We searched among 12 crystals that contain gallium for one with a formation energy of -1.3116 eV/atom, within 0.0800 eV/atom, calculating the formation energy with PBEsol in VASP 6.6.1 for one candidate at a time. The candidates and their mean nearest-neighbour distance, taken from earlier calculations, are summarised in the following table.

| candidate | mean nearest-neighbour distance (Å) |
|---|---|
| Ga4In2As3P3 (P1) | 2.41 |
| YGa5N6 (P2/m) | 2.09 |
| VGaO4 (Cmmm) | 1.88 |
| GaAlAs2 (Cm) | 2.46 |
| Sc6GaInN8 (C2) | 2.20 |
| Y3GaN4 (Pm-3m) | 2.38 |
| LiGaGe (P6_3mc) | 2.59 |
| Mg3GaInO6 (R3m) | 1.97 |
| KGaHg2 (F-43m) | 3.18 |
| TaNbGa2O8 (P2) | 1.93 |
| YSc3Ga2N6 (Cm) | 2.02 |
| GaBN2 (R3m) | 1.65 |

Earlier results for crystals that contain gallium link a larger mean nearest-neighbour distance to a higher formation energy in most cases, and this tendency served as a guide in choosing among them. For the first candidate, Ga4In2As3P3, we obtain a formation energy of -0.2869 eV/atom. The value exceeds the target, and we therefore selected TaNbGa2O8, whose mean nearest-neighbour distance of 1.93 Å is smaller. Its calculation gives -2.4855 eV/atom. A straight line through the last two results puts the target at a mean nearest-neighbour distance of about 2.19 Å. Of the candidates left, Sc6GaInN8 comes nearest, with 2.20 Å. It gives -1.5269 eV/atom. Going by a linear estimate through the last two results, the target lies at a mean nearest-neighbour distance near 2.26 Å. Among the remaining crystals, Y3GaN4 is closest with 2.38 Å, and it gives -1.3090 eV/atom. With agreement within the tolerance, this crystal is the one sought, found after four runs.